This memo tracks a search on RuGe (P2_13). The biaxial strain in the (001) plane is varied until the volume per atom is 13.985 Å³ within 0.020 Å³. All runs use PBEsol in Quantum ESPRESSO. We can run at -1.5, -0.75, 0, +0.75 and +1.5 % and at no other setting.

The first run is at −1.5 %. It gives 13.900 Å³. It is known that stretching a crystal usually gives it more volume. The value is too low, so −0.75 % is the next setting. It gives 13.981 Å³. This is within the tolerance. The search ends after two runs.